Among 11 crystals that contain potassium, we look for a band gap of 2.85 eV, within 0.30 eV. One candidate at a time, r2SCAN calculations in VASP give the band gap.

For each candidate, we already know the volume per atom from previous calculations. The table collects these values.

| candidate | volume per atom (Å³) |
|---|---|
| KH3O2 (P2_1/c) | 10.16 |
| KF (P6_3/mmc) | 22.94 |
| KF (rock salt) | 18.79 |
| KF (NiAs type) | 18.79 |
| K2Cd (I4/mmm) | 49.83 |
| KHF2 (I4/mcm) | 13.26 |
| KSc (P2_13) | 39.01 |
| KB3H8 (Cmcm) | 9.69 |
| K2Br3 (P-3m1) | 35.81 |
| KH3F4 (R-3c) | 11.32 |
| KBr (CsCl type) | 31.44 |

Earlier results for crystals that contain potassium suggest a rule of thumb. If the volume per atom is larger, the band gap is mostly smaller, and this steers the search. We start with KF (P6_3/mmc), which gives 5.95 eV. The result is too high. Next comes K2Br3, whose volume per atom is larger at 35.81 Å³, and it yields 0.00 eV. From the last two points, a straight line gave about 29.65 Å³ for the volume per atom at the target. KBr, with 31.44 Å³, was nearest among those left and gave 4.77 eV. No untried candidate lies in the range the search now points to. The results and the search rule call for a volume per atom between 31.44 Å³ and 35.81 Å³. The closest we get is 4.77 eV, for KBr, so the search ends without a match.